# A wanted effective electron mass among crystals that contain gold

The aim is to find, among 12 crystals that contain gold, one with an effective electron mass of 0.545 mₑ, to within 0.040 mₑ. Candidates are calculated one after another with LDA, using SIESTA 5.4.2.

Here are the band gaps of all candidates, taken from earlier calculations.

| candidate | band gap (eV) |
|---|---|
| Sr2LiAuO4 (P4/mmm) | 1.169 |
| GaAu2BiO4 (P-3m1) | 0.396 |
| CsRb5Au2Ge8 (Pmm2) | 0.808 |
| Cu5AuBr6 (P3m1) | 0.416 |
| Cs3Rb3Au2Ge8 (Pmm2) | 0.704 |
| AuMo2SbO8 (P2) | 0.591 |
| LiAu3O2 (R-3m) | 1.010 |
| AuW2SbO8 (P2) | 1.112 |
| TaAu3S4 (P-43m) | 0.763 |
| Cs5RbAu2Ge8 (Pm) | 0.872 |
| Ga2Au2TeS3 (C2) | 0.886 |
| AlAuTe2 (I-42d) | 0.375 |

Among crystals that contain gold, a larger band gap has mostly gone with a larger effective electron mass in earlier results. The search uses this to pick candidates.

For Ga2Au2TeS3, the first candidate, the result is 0.197 mₑ.

That is below the target, so the next candidate has a larger band gap: LiAu3O2, at 1.010 eV. It gives 0.569 mₑ.

So this crystal meets the target 0.545 mₑ, and no further candidates need to be checked.